The aim is to establish the pressure for which the change in volume per atom of PbF2 (fluorite) lies within 0.500 % of -9.850 %. To this end, runs at several settings were made with r2SCAN in GPAW. Only the settings 5, 10, 15 and 20 GPa are accessible to calculation.

The search begins at 15 GPa, where the value obtained is -13.177 %.

The result lies below the target. To establish which way to move, a second run is made at 5 GPa, yielding -5.622 %.

A linear estimate from the last two results places the target near 10.6 GPa. The run is therefore made at 10 GPa, the closest setting available, and yields -9.819 %.

It agrees with the target of -9.850 % within the tolerance, which concludes the search.